Which biaxial strain in the (0001) plane gives HfS2 (CdI2 type) a volume per atom of 22.1 Å³, within 0.1 Å³? Calculations with PBE+D3(BJ) in GPAW will tell us. Before guessing, remember that the setting can only be -3, -1.5, 0, +1.5 and +3 %, because those are the runs we are able to do.

Starting with -3 %, the result is 20.5 Å³. So far the result is too low. We know that stretching a crystal usually gives it more volume. That points us to -1.5 %, which comes out at 21.0 Å³. A linear estimate from the last two runs points to about +1.8 %. Taking the nearest available setting, +1.5 %, we get 22.1 Å³. This one meets the target, since +1.5 % gives 22.1 Å³, and we needed three runs to get there.